## Finding the pressure that gives PtRu (WC type) a set Fermi velocity

VASP calculations with r2SCAN guide the search. The target is a Fermi velocity of 3.72 ×10⁵ m/s for PtRu (WC type), within 0.01 ×10⁵ m/s. We vary the pressure. We can run the calculation only at 0, 2, 4, 6 and 8 GPa.

Run one uses 8 GPa and yields 3.78 ×10⁵ m/s. The first run used a setting at one end of the range and gave a value that is too high. Only settings on one side remain. The next run therefore uses 6 GPa, which gives 3.75 ×10⁵ m/s. The linear estimate from the last two runs is about 4.0 GPa. The nearest setting we can use is 4 GPa. The result is 3.71 ×10⁵ m/s. We are within the tolerance now, and the search stops after three runs.

Read the table from top to bottom to follow the runs as they happened.

| pressure (GPa) | mean Fermi velocity (×10⁵ m/s) |
|---|---|
| 8 | 3.78 |
| 6 | 3.75 |
| 4 | 3.71 |